### Screening crystals that contain germanium by minimum direct gap

Which of 14 crystals that contain germanium has a minimum direct gap of 1.567 eV, to within 0.100 eV? The minimum direct gap is calculated for one candidate at a time, with revPBE in GPAW. Each crystal structure was first relaxed with PBE, and the calculations were then performed on the relaxed structures. The table below lists the mean atomic mass of each candidate, which is already known.

| candidate | structure | mean atomic mass (u) |
|---|---|---|
| SiGeSn2O8 | Cmm2 | 38.84 |
| HfGeO4 | P-4m2 | 52.52 |
| GeO2 | Pbcn | 34.88 |
| TiGeO4 | F-43m | 30.75 |
| Ge3N4 | P6_3/m | 39.13 |
| TiGeO3 | cubic perovskite | 33.70 |
| Ge2N2O | Cmc2_1 | 37.85 |
| Cd2GeSnO6 | R3 | 51.22 |
| ZnGeO2 | Cmc2_1 | 42.50 |
| Si2GeN4 | P2_1/m | 26.40 |
| Si14GeSn | P-42m | 36.53 |
| TiGe2SnO6 | Pmm2 | 40.78 |
| SiGeSn2O8 | Pmmm | 38.84 |
| ZrTiGe2O6 | I4mm | 38.03 |

For crystals that contain germanium, previous calculations suggest that as the mean atomic mass rises, the minimum direct gap tends to fall. We choose the next candidate on that basis. Our first candidate, SiGeSn2O8 (Pmmm), gives 1.178 eV. Too low. A lower mean atomic mass should help, so Si14GeSn is next, with a mean atomic mass of 36.53 u. It gives 0.369 eV. The rule of thumb fails here: Si14GeSn lies further from the target than before. The mean atomic mass is not all that counts, and the search continues. To bring the value up, we pick a crystal with a lower mean atomic mass: TiGeO4, at 30.75 u. This gives 4.347 eV. The last two results, joined by a straight line, point to a mean atomic mass near 34.79 u. We therefore try GeO2 (34.88 u), the nearest remaining candidate, and obtain 1.544 eV. This crystal meets the requirement, so no further candidates need to be checked.